At which strain along [0001] under uniaxial stress does the density of Si3Ge3N8 (P-6) reach 4.29 g/cm³, within 0.01 g/cm³? We answer this with PET-OMat-S calculations in UPET 0.3.1. The setting must come from the list -2, -1, 0, +1 and +2 %, as these are the only values at which a run is possible.

The first run, at 0 %, gives 4.23 g/cm³. The value so far is too low. Since stretching a crystal usually lowers its density, the next run moves to −1 %, which gives 4.26 g/cm³. A straight line through the two latest runs meets the target near −2.0 %. The closest setting on offer is −2 %. It returns 4.29 g/cm³. With this value inside the tolerance, the search stops. It takes three runs in all.